Using CP2K and LDA, we sought the biaxial strain in the (0001) plane at which the mean nearest-neighbour distance of Mo2TeS3 (P-6m2) comes to 2.465 Å, with a tolerance of 0.001 Å. No setting other than -2, -1, 0, +1 and +2 % can be run.

The run at +1 % comes first and gives 2.479 Å. 0 % is run next, because the value is too high and stretching a crystal usually moves its atoms apart. It gives 2.473 Å. A linear estimate from the last two runs puts the target at about -1.3 %, so we run the closest setting, -1 %, and get 2.468 Å. A straight line through the last two runs reaches the target near -1.6 %. The nearest available setting, -2 %, gives 2.463 Å. The search ends without a match. The target, 2.465 Å, lies between the results for the neighbouring settings -2 % and -1 %, yet both miss it by more than the tolerance. -2 % comes closest, at 2.463 Å. Linear interpolation puts the target near -1.6 %.